Which of 10 crystals of space group I4/mmm that contain nitrogen has a density of 4.5 g/cm³, within 0.1 g/cm³? Calculations with r2SCAN in the unnamed plane-wave code answer this, one candidate at a time.

The mean atomic mass is already known for every candidate and is listed in the table below.

```
candidate	mean atomic mass (u)
YSc2InN4	43.71
Hf2N2O	80.20
ZrV2N3	39.19
Sc3AlN4	27.23
Sc2InN3	41.13
Ti4CN3	30.69
YSc2GaN4	38.07
YSc2AlN4	32.73
Hf4CN2	107.71
Sc3Ga2N5	34.43
```

Earlier results for crystals of space group I4/mmm that contain nitrogen show that those with a higher mean atomic mass mostly have a higher density as well, and this guides the choice among the candidates.

The first candidate is ZrV2N3, whose density comes out as 6.5 g/cm³. Being too high, this points towards a lower mean atomic mass. The candidate Ti4CN3, with a mean atomic mass of 30.69 u, gives 5.3 g/cm³. Since the result exceeds the target, we turn to a lower mean atomic mass and take Sc3AlN4, with 27.23 u, which gives 4.2 g/cm³. The search ends after three runs without a crystal that meets the requirement. Both the values obtained and the guiding rule indicate that a mean atomic mass between 27.23 u and 30.69 u would be needed, yet no untried candidate has a mean atomic mass in that range. Of the crystals examined, Sc3AlN4 came nearest, with 4.2 g/cm³.